At what strain along [001] under uniaxial stress is the volume per atom of YPtBi (half-Heusler) equal to 24.57 Å³, within 0.01 Å³? We settle this with PBEsol calculations in VASP. Calculations can be done at -0.8, 0, +0.8 and +1.6 % and at no other settings.

We start at 0 % and get 24.49 Å³.
The current value is too low. From physics, stretching a crystal usually gives it more volume, so the search moves on to +0.8 %. The result is 24.57 Å³.
That is within the tolerance, so the search ends here after two runs.